Using LAK in VASP, I looked for the pressure at which the band gap of SrCaHf2O6 (P4/mmm) equals 4.524 eV to within 0.008 eV. The geometries were relaxed beforehand, using PBE. The settings available to me were limited to 0, 3, 6 and 12 GPa.

I started at 0 GPa and got 4.476 eV. Because I had started at an extreme setting and fallen short, there was only one direction left to go. I moved to 6 GPa and obtained 4.558 eV.

Fitting a straight line to the last two runs points to about 3.5 GPa. The nearest setting, 3 GPa, gives 4.519 eV. At 3 GPa, the result of 4.519 eV is close enough to 4.524 eV. It took three runs.

Laid out in one place, and in the order in which they were made, the runs look like this.

```
pressure (GPa),band gap (eV)
0,4.476
6,4.558
3,4.519
```